**Finding a crystal with a wanted density among crystals that contain oxygen**

Using MACE-MPA-0 in MACE, we will calculate the density of 10 crystals that contain oxygen one by one until we find one at 5.8 g/cm³, allowing a deviation of 0.1 g/cm³.

We already know the mean atomic mass of all candidates. It is listed below.

<table>
<tr><th>candidate</th><th>mean atomic mass (u)</th></tr>
<tr><td>InCuO (P4_322)</td><td>64.8</td></tr>
<tr><td>ZrGe3O8 (Cmmm)</td><td>36.4</td></tr>
<tr><td>BaSiSO6 (F-43m)</td><td>32.6</td></tr>
<tr><td>CaPd4O8 (R-3m)</td><td>45.7</td></tr>
<tr><td>ErBi2ClO4 (P4/mmm)</td><td>85.6</td></tr>
<tr><td>SiGeSnPbO8 (P2)</td><td>46.2</td></tr>
<tr><td>RbTaO3 (Amm2)</td><td>62.9</td></tr>
<tr><td>Sc3BiSe2O4 (Amm2)</td><td>56.6</td></tr>
<tr><td>ZrSi4GeSn2O16 (Fmmm)</td><td>32.1</td></tr>
<tr><td>CsPd2O3 (R-3m)</td><td>65.6</td></tr>
</table>

What do earlier results for crystals that contain oxygen tell us? Mostly, a higher mean atomic mass goes together with a higher density, and we will let this guide the choice.

The first candidate is ZrSi4GeSn2O16, and its density comes out as 5.3 g/cm³. This is too low, so a crystal with a higher mean atomic mass is taken next: ZrGe3O8, with 36.4 u. It gives 5.7 g/cm³. This crystal matches the target, which ends the search after two runs.